**Which biaxial strain in the (100) plane gives the wanted mean nearest-neighbour distance for RhRu2 (Cmcm)**

Target: a mean nearest-neighbour distance of 2.587 Å for RhRu2 (Cmcm), within 0.003 Å. The setting to vary is the biaxial strain in the (100) plane. All runs use r2SCAN in VASP. The search is limited to -3, -2, -1 and 0 %. Runs cannot be made at any other setting.

The search starts at 0 %. The result is 2.650 Å. So far the result is too high. Since stretching a crystal usually moves its atoms apart, the search moves to -2 %. That run gives 2.607 Å. The last two runs suggest, on a straight line, a setting of about -2.9 %. The nearest available one is -3 %. At -3 %, the value is 2.586 Å. This is within the tolerance. The search ends.